We look for a crystal among 10 point defects in crystals that contain sulfur whose defect formation energy is 2.5 eV, to within 0.2 eV. Each candidate is calculated in turn with PET-OMAD-S, using UPET 0.3.1.

For each candidate, the maximum shift of a host atom is already known from previous calculations. The values are:

| candidate | crystal structure | defect | max. shift of a host atom (Å) |
|---|---|---|---|
| PdPtS4 | – | Pt vacancy, sheet, cell of 35 atoms | 1.386 |
| TaReTe2S2 | Imm2 | S-on-Re antisite, cell of 24 atoms | 0.261 |
| Pt3Se4S2 | C2/m | S interstitial, cell of 28 atoms | 0.730 |
| Zn2CdSeS2 | Imm2 | Cd-on-Zn antisite (next to 4 S), cell of 30 atoms | 0.174 |
| Cd2TeS | P-4m2 | Te vacancy, cell of 31 atoms | 0.801 |
| Zn3CdS4 | P-43m | Cd-on-Zn antisite, cell of 32 atoms | 0.159 |
| CdPbSeS | R3m | Se vacancy, cell of 27 atoms | 0.337 |
| CuAsS | Pnma | Cu-on-S antisite, cell of 24 atoms | 0.346 |
| BaPbSO6 | F-43m | Ba vacancy, cell of 35 atoms | 0.480 |
| MgS | rock salt | Cu interstitial, cell of 33 atoms | 0.280 |

Earlier results for point defects in crystals that contain sulfur show that those with a larger maximum shift of a host atom mostly have a higher defect formation energy. This guides the choice of the next candidate.

We start with the Se vacancy in CdPbSeS, which gives 2.1 eV. That is below the target, so we choose the Ba vacancy in BaPbSO6, whose maximum shift of a host atom of 0.480 Å is larger. It gives 7.4 eV. A straight line through the last two results places the target at a maximum shift of a host atom of about 0.348 Å. The closest remaining candidate is the Cu-on-S antisite in CuAsS (0.346 Å), which gives 2.6 eV. This crystal therefore meets the requirement, which completes the search.